At which thickness of a film with (001) faces does the mean nearest-neighbour distance of Ni (fcc) come to 2.430 Å, within 0.001 Å? We answer this with PBEsol calculations in Quantum ESPRESSO 7.5. Calculations are available only at 5.2, 8.7, 12.1 and 15.6 Å.

At 12.1 Å, the first calculation yields 2.424 Å. With the value too low and only one point available, the direction is unclear. A second run at 8.7 Å gives 2.414 Å. The last step moved in the wrong direction, so the next run is at 15.6 Å, on the other side. It gives 2.430 Å. The result meets the target of 2.430 Å within the tolerance, ending the search after three runs.